A target effective electron mass among crystals of space group R-3c

This section looks for a crystal among 10 crystals of space group R-3c whose effective electron mass is 0.28 mₑ, give or take 0.07 mₑ. Candidates are calculated one by one with PBEsol in Quantum ESPRESSO.

Earlier calculations give the band gap of each candidate, as listed below.

```
candidate	band gap (eV)
ScBO3	4.267
ScAlO3	3.976
TlBO3	0.744
LiNO3	3.084
TaCuO3	0.778
Cs6I4O	2.134
MgSiO3	3.723
Cs6Cl4O	2.264
LaScO3	4.053
ZnCO3	3.654
```

For crystals of space group R-3c, a larger band gap has mostly gone along with a larger effective electron mass in earlier results. That trend guides which candidate to try.

1. Starting with MgSiO3, the calculation gives 0.36 mₑ.
2. The last result is too high, which points to a crystal with a smaller band gap. For ZnCO3, with 3.654 eV, we get 0.68 mₑ.
3. This moves away from the target despite the rule of thumb, a reminder that the band gap is only a rough guide. We continue with ZnCO3 set aside. Since the result is above the target, the next candidate should have a smaller band gap. We pick Cs6Cl4O (2.264 eV), which gives 0.39 mₑ.
4. A linear estimate from the last two results points to a band gap near 1.737 eV. The nearest remaining candidate is Cs6I4O, at 2.134 eV, which yields 0.33 mₑ.

It therefore matches the target of 0.28 mₑ, and the search is complete.